Finding the biaxial strain in the (001) plane that gives Sc2GeTe4 (I-4m2) a chosen density

In this part I wanted to find out at which biaxial strain in the (001) plane the density of Sc2GeTe4 (I-4m2) reaches 5.610 g/cm³, within 0.010 g/cm³. To answer this I ran calculations with PBEsol in ABINIT. I could only run the calculations at 0, +0.8, +1.6 and +2.4 %.

I started at 0 % and got 5.698 g/cm³.

The value so far was too high. Since stretching a crystal usually lowers its density, I moved to +0.8 %, which gave 5.616 g/cm³. Because this result is within the tolerance of the target, I did not need any further runs.